### Finding a crystal with a wanted change in volume per atom among arsenic-doped crystals that contain antimony

Using PET-OMAD-S in UPET 0.3.1, we will calculate the change in volume per atom of 9 arsenic-doped crystals that contain antimony one by one until we find one at −0.961 %, allowing a deviation of 0.030 %. Before we start, let's look at the distance to the site's neighbours of each candidate, as found in earlier calculations.

| candidate | crystal structure | defect | mean distance to neighbours (Å) |
|---|---|---|---|
| ScPd6Sb | P4/mmm | As-doped, cell of 32 atoms | 2.78 |
| In2SbP | R3m | As-doped, cell of 28 atoms | 2.68 |
| SnSb | rock salt | As-doped, cell of 32 atoms | 2.96 |
| La2Sb | I4/mmm | As-doped, cell of 30 atoms | 3.24 |
| AlSb | zinc blende | As-doped, cell of 32 atoms | 2.51 |
| La5Sb3 | P6_3/mcm | As-doped, cell of 32 atoms | 3.39 |
| NiSbS | P2_13 | As-doped, cell of 24 atoms | 2.42 |
| GaAlSb2 | I-42d | As-doped, cell of 32 atoms | 2.51 |
| Sb4Te5Se | P1 | As-doped, cell of 40 atoms | 2.75 |

Among arsenic-doped crystals that contain antimony, those with a larger distance to the site's neighbours have mostly shown a larger change in volume per atom in earlier results. That rule guides the choice here.

1. As a first try, As-doped La2Sb gives −1.325 %.
2. That falls short, so the next candidate is As-doped La5Sb3, with a larger distance to the site's neighbours of 3.39 Å. Its result is −0.951 %.

This is the crystal we were looking for, so the search is finished.